# Tuning the mean nearest-neighbour distance of Al2Ga4As3P3 (P1) through the strain along [010] under uniaxial stress

To find the strain along [010] under uniaxial stress at which Al2Ga4As3P3 (P1) attains a mean nearest-neighbour distance of 2.3694 Å, within 0.0008 Å, we performed a series of r2SCAN+D3(BJ)-ATM calculations with the unnamed code. Since runs are possible only at -3, -2, -1 and 0 %, the answer is restricted to these values.

At 0 %, the initial run gives 2.3793 Å.

It is known that stretching a crystal usually moves its atoms apart. As the current result was too high, this pointed to −1 % as the next setting, and the run there gave 2.3741 Å.

A straight line through the last two results reaches the target at about −1.9 %. The nearest available setting is −2 %, which gives 2.3690 Å.

This value lies within the tolerance, so the search was complete after three runs.